## Finding the biaxial strain in the (11-20) plane that gives Hg (P6/mmm) a chosen mean nearest-neighbour distance

The goal is a mean nearest-neighbour distance of 3.015 Å for Hg (P6/mmm), with a tolerance of 0.001 Å. We vary the biaxial strain in the (11-20) plane and calculate each case with PBEsol in Quantum ESPRESSO 7.5. The choice is restricted. Runs are possible at -1.5, -1, -0.5 and 0 %, and not at values in between.

We start at -0.5 %. The result is 3.024 Å. Here the result is too high. Since stretching a crystal usually moves its atoms apart, we can tell where to look rather than guess. The next run uses -1.5 %, and it yields 3.005 Å.

Following the straight line through the last two runs leads to about -0.97 %. So the next run is at -1 %, which yields 3.014 Å. That value is near enough to the target, so we stop after three runs.

The table below lists every run described above, in the order in which it was made.

| strain (%) | mean nearest-neighbour distance (Å) |
|---|---|
| -0.5 | 3.024 |
| -1.5 | 3.005 |
| -1 | 3.014 |